**Searching films that contain thorium for a chosen surface energy**

The search ran over 14 films that contain thorium, looking for a surface energy of 3.06 J/m² within 0.03 J/m². Candidates were calculated one after another with PET-OMat-S in UPET. Earlier calculations had already given us the mean nearest-neighbour distance of all the candidates. They are listed here.

| candidate | crystal structure | film | mean nearest-neighbour distance (Å) |
|---|---|---|---|
| Th2CoN3(100) | Immm | 7.0 Å | 2.091 |
| ThHg2(11-20) | P6_3/mmc | 9.7 Å | 3.031 |
| ThSiO4(110) | I4_1/amd | 12.6 Å | 1.771 |
| ThSbTe(100) | P4/nmm | 8.8 Å | 3.148 |
| ThCd2(11-20) | P6/mmm | 12.5 Å | 3.082 |
| Th3Na(111) | Cu3Au type | 8.6 Å | 3.457 |
| ThNi(100) | Pnma | 6.9 Å | 2.721 |
| ThInNi(10-10) | P-62m | 18.8 Å | 2.821 |
| ThBi2(100) | P4/nmm | 11.3 Å | 3.231 |
| ThGaRh(10-10) | P-62m | 18.4 Å | 2.770 |
| ThAu2Si2(100) | I4/mmm | 6.5 Å | 2.611 |
| ThRu2Ge2(100) | I4/mmm | 4.2 Å | 2.552 |
| ThB12(001) | Fm-3m | 7.6 Å | 1.770 |
| ThPd2Si2(100) | I4/mmm | 10.4 Å | 2.558 |

The choice was guided by earlier results for films that contain thorium, where those with a larger mean nearest-neighbour distance mostly had a lower surface energy. Our first calculation was for ThHg2(11-20) and gave a surface energy of 0.93 J/m². That was too low, so the next crystal had a smaller mean nearest-neighbour distance. It was ThB12(001), with 1.770 Å, and it gave 3.05 J/m². So this was the crystal we had been looking for.